Biaxial strain in the (001) plane as a control on the volume per atom of MgCdCu4Si2Se8 (Pm)

At which biaxial strain in the (001) plane does the volume per atom of MgCdCu4Si2Se8 (Pm) reach 22.94 Å³, within 0.02 Å³? I answer this question with calculations using CHGNet 0.3.0 in the chgnet package. The available data are limited to the settings -2, -1, 0, +1 and +2 %.

A first calculation at 0 % yields 22.88 Å³. The value so far is too low. Since stretching a crystal usually gives it more volume, I move to +2 %, which gives 23.03 Å³. On a linear estimate from the last two runs, the target lies at about +0.8 %. The next run was therefore at +1 %, which is as close as the settings allow, and it gives 22.95 Å³. This meets the target of 22.94 Å³ within the tolerance, which concludes the search.